## Which biaxial strain in the (001) plane brings ThO2 (fluorite) to the set strain normal to the plane

This search looks for the biaxial strain in the (001) plane that brings the strain normal to the plane of ThO2 (fluorite) to 1.38 %, within 0.10 %, using PBEsol in VASP. The settings open to us are limited to -2, -1, +1 and +2 %.

The first run, at -1 %, gives 0.66 %.

Current result too low, and a crystal that is stretched in a plane usually gets thinner across it, so the search moves to -2 %. Result: 1.36 %.

Target reached within the tolerance after two runs, so no further runs are needed.